**Using strain along [001] under uniaxial stress to steer Ca (fcc) toward a chosen volume per atom**

At which strain along [001] under uniaxial stress does the volume per atom of Ca (fcc) reach 42.049 Å³, within 0.008 Å³? We answer this with PBE calculations in the unnamed plane-wave code. The settings available for the runs are -3, -2, -1 and 0 %, and no others.

Run one is at 0 %. It gives 42.206 Å³.

The current value is too high. From physics, stretching a crystal usually gives it more volume. That points us to -1 %, and the run gives 42.148 Å³.

A linear estimate based on the last two runs gives -2.7 %. Next is -3 %, the closest available setting, with a result of 42.052 Å³.

That result is close enough to the target of 42.049 Å³, and we stop after three runs.